**Change in volume per atom across aluminium-doped crystals that contain oxygen: locating a wanted value**

Among 9 aluminium-doped crystals that contain oxygen, we want one with a change in volume per atom of 1.6 %, give or take 0.1 %. The calculations use PBEsol in the unnamed plane-wave code and treat one candidate per run.

The following table gives the distance to the site's neighbours for each candidate, as obtained in earlier calculations.

| candidate | crystal structure | defect | mean distance to neighbours (Å) |
|---|---|---|---|
| Zn3CoO4 | Pm | Al-doped, cell of 32 atoms | 1.800 |
| MgCo3O4 | P2/m | Al-doped, cell of 32 atoms | 1.926 |
| ZrHfTi2O8 | Cm | Al-doped, cell of 36 atoms | 1.920 |
| Si3CO8 | C2 | Al-doped, cell of 48 atoms | 1.747 |
| MgZnO2 | Pmc2_1 | Al-doped, cell of 32 atoms | 1.802 |
| LuScSi2O7 | C2 | Al-doped, cell of 44 atoms | 1.756 |
| MgCdSn2O6 | R3 | Al-doped, cell of 40 atoms | 1.956 |
| Zn2PHO5 | P-1 | Al-doped, cell of 36 atoms | 1.881 |
| ScFeBi2O6 | R3 | Al-doped, cell of 40 atoms | 1.956 |

Among aluminium-doped crystals that contain oxygen, a larger distance to the site's neighbours has mostly gone with a smaller change in volume per atom in earlier results, and the search uses this to choose the next candidate.

1. We start with Al-doped MgCo3O4, which gives 0.3 %.
2. The result is below the target. We move to a crystal with a smaller distance to the site's neighbours, Al-doped MgZnO2 at 1.802 Å, and obtain 0.2 %.
3. Against the rule of thumb, Al-doped MgZnO2 takes us further from the target. Clearly other factors matter besides the distance to the site's neighbours, so the search continues. Since the value is too low, we pick Al-doped Si3CO8, whose distance to the site's neighbours is smaller at 1.747 Å. The calculation gives 1.6 %.

That settles it after three runs: this crystal is the one we were looking for.